Screening of films with (001) faces by ionisation energy

Among 11 films with (001) faces, a crystal with an ionisation energy within 0.2 eV of 5.0 eV is sought. Each candidate is calculated in turn with r2SCAN+rVV10, using VASP. The geometries were taken from an earlier relaxation with PBEsol.

The table below lists the band gap of each candidate from earlier calculations.

```
candidate	crystal structure	film	band gap (eV)
LuNbO4(001)	P2/c	5.2 Å	4.420
LaTaO4(001)	P2_1/c	3.8 Å	4.725
TiGe2O6(001)	C2	5.8 Å	2.992
KAgCl2(001)	–	11 Å, K at the surface	2.074
TaSeN(001)	P2_1/c	5.6 Å	0.527
NaAgCl2(001)	–	11 Å, Na at the surface	2.304
Al3In2N5(001)	–	10 Å, In at the surface	0.426
PbSe(001)	rock salt	9.2 Å	0.955
TiO2(001)	Pbcn	12.2 Å	2.818
Ge(001)	diamond	8.5 Å, H-capped	1.562
BaLa2HfO6(001)	–	9 Å, La at the surface	3.355
```

Earlier results for films with (001) faces show that those with a larger band gap mostly have a higher ionisation energy. This trend guides the choice of candidates.

A first calculation for LuNbO4(001) gives 7.6 eV. Above the target, the search moves to a smaller band gap and takes NaAgCl2(001) (2.304 eV). This gives 4.8 eV. The crystal matches the target value 5.0 eV within the tolerance, which ends the search.